At which biaxial strain in the (100) plane does the band gap of NbGaPb2O6 (P4/mmm) come to 1.078 eV, within 0.007 eV? This was determined from PBEsol calculations in VASP. Only a fixed set of settings can be used for the runs, namely -0.5, 0, +0.5 and +1 %.

At 0 %, a value of 1.127 eV is obtained.
The value is above the target. Since a single run does not show which way to go, a second one was made at -0.5 %, giving 1.079 eV.
The target of 1.078 eV is thus met within tolerance, and the search stops here.